The task is to pick from 11 crystals of space group P-4m2 one whose mean nearest-neighbour distance is 1.972 Å, to within 0.030 Å. I run PBE calculations in VASP 6.6.1 for one candidate after another. For every candidate the mean atomic mass is known beforehand:

| candidate | mean atomic mass (u) |
|---|---|
| KLiSnN2 | 39 |
| Cu3SnO | 65 |
| Na2InCuP2 | 48 |
| TiNbAl4Ru2 | 56 |
| Zr2TiNbO8 | 38 |
| TiNbO4 | 34 |
| K3NaTa2Nb2O12 | 44 |
| ScInHgC2 | 77 |
| InAuP2 | 93 |
| ZnGeAs2 | 72 |
| HfTiS4 | 59 |

In earlier results for crystals of space group P-4m2, the mean nearest-neighbour distance is mostly larger when the mean atomic mass is higher. This tells me which candidate to try.

I begin with Cu3SnO and get a mean nearest-neighbour distance of 2.276 Å. Too high. I move to a lower mean atomic mass and choose K3NaTa2Nb2O12 (44 u), which gives 2.133 Å. The value is too high, so the next candidate is Zr2TiNbO8, with a lower mean atomic mass of 38 u. It yields 2.023 Å. A linear estimate from the last two results gives a mean atomic mass of about 35 u. The closest remaining candidate is TiNbO4 (34 u), which yields 1.964 Å. That matches the target of 1.972 Å within the tolerance, so I stop here.